We have 8 crystals that contain yttrium and want the one whose formation energy is -0.8218 eV/atom, give or take 0.0600 eV/atom. Each candidate is calculated separately with PBEsol in VASP 6.6.1. For each candidate the mean atomic mass is already available:

| candidate | mean atomic mass (u) |
|---|---|
| YHf3Mn3Ge6 (P6mm) | 94.2 |
| YInNi2O6 (R3) | 41.7 |
| YSc2Al2N5 (R3m) | 30.3 |
| Y2AlGaPd8 (Cmmm) | 93.8 |
| YScAl2O6 (P2_1/c) | 28.4 |
| YP (rock salt) | 59.9 |
| YCu2Pb (Heusler) | 105.8 |
| YScIn2N4 (Cm) | 52.4 |

Looking at earlier results for crystals that contain yttrium, the ones with a higher mean atomic mass mostly show a higher formation energy, so the mean atomic mass serves as a guide in the choice.

I started with YInNi2O6, which gives -1.7198 eV/atom. The result is below the target, so I moved to a crystal with a higher mean atomic mass, namely YScIn2N4 (52.4 u). That gives -0.8910 eV/atom. Drawing a straight line through the last two points, the target sits near a mean atomic mass of 53.3 u. The closest remaining crystal is YP, at 59.9 u, which gives -1.6781 eV/atom. So YP didn't follow the trend. Its result is further off, and the mean atomic mass is evidently not all that counts. To bring the value up, the next candidate needs a higher mean atomic mass. That is Y2AlGaPd8, with 93.8 u, which gives -0.8044 eV/atom. So this crystal is the one, found after four runs.